# Searching crystals that contain magnesium for a target minimum direct gap

This search looks for a minimum direct gap of 1.60 eV, within 0.20 eV, among 15 crystals that contain magnesium. Each candidate is calculated in turn with HSE06@PBE in GPAW. We used structures relaxed previously with PBEsol.

For guidance, the known mean atomic mass of each candidate appears below.

| candidate | mean atomic mass (u) |
|---|---|
| MgZnSe2 (R-3m) | 61.9 |
| MgCdSnO3 (P3m1) | 50.6 |
| Mg2Zn3CdS6 (P3m1) | 45.8 |
| Mg2N2O7 (C2/m) | 17.1 |
| Mg3HfSn2O9 (P4/mmm) | 42.2 |
| Mg2AlTlI8 (Cmmm) | 107.9 |
| MgHfO3 (cubic perovskite) | 50.2 |
| K2MgCl4 (I4/mmm) | 34.9 |
| MgZnSn2O6 (Cm) | 42.3 |
| MgZn2Cd3S6 (P3m1) | 57.1 |
| MgZnCd3Te5 (Cm) | 106.5 |
| MgGeO2 (P3m1) | 32.2 |
| KMgH3 (cubic perovskite) | 13.3 |
| MgZn5Se6 (Pmm2) | 68.8 |
| Mg2Sn3O8 (C2/m) | 41.0 |

The choice of candidates follows a trend in earlier results for crystals that contain magnesium. There, a higher mean atomic mass mostly comes with a smaller minimum direct gap.

MgZnCd3Te5 is calculated first. The result is 1.85 eV. The result is too high. We therefore pick a crystal with a higher mean atomic mass: Mg2AlTlI8, at 107.9 u. It gives 1.62 eV. The target, 1.60 eV, is thus met by this crystal. In total the search took two runs.